### The band gap across crystals of space group P2_1 and a match to the target

To find which of 9 crystals of space group P2_1 has a band gap within 0.100 eV of 3.193 eV, I calculated the candidates in turn with LAK, using VASP. The structures themselves come from an earlier relaxation with PBE. Here are the candidates with their mean atomic mass, which I had beforehand:

\begin{tabular}{lr}
\hline
candidate & mean atomic mass (u) \\
\hline
Al2GaAsN2 & 37.77 \\
ZrTiO4 & 33.85 \\
Mn2AlSb & 64.65 \\
Al2GaSbN2 & 45.58 \\
SnSiO4 & 35.13 \\
Mn2AlP & 41.96 \\
ZrTiSe4 & 75.83 \\
ZrTiS4 & 44.56 \\
Ru2SiGe & 75.71 \\
\hline
\end{tabular}

From what we already know about crystals of space group P2_1, a smaller band gap usually comes with a higher mean atomic mass. That guided the next pick.

I began with Ru2SiGe and found a band gap of 0.284 eV.

Too low. Next I took Al2GaAsN2, whose mean atomic mass is lower (37.77 u), and got 2.928 eV.

A straight line through the last two results puts the target at a mean atomic mass of about 33.97 u. Of the crystals left, ZrTiO4 comes nearest (33.85 u), and it gave 3.129 eV.

So this is the crystal I was looking for, and I stopped after three runs.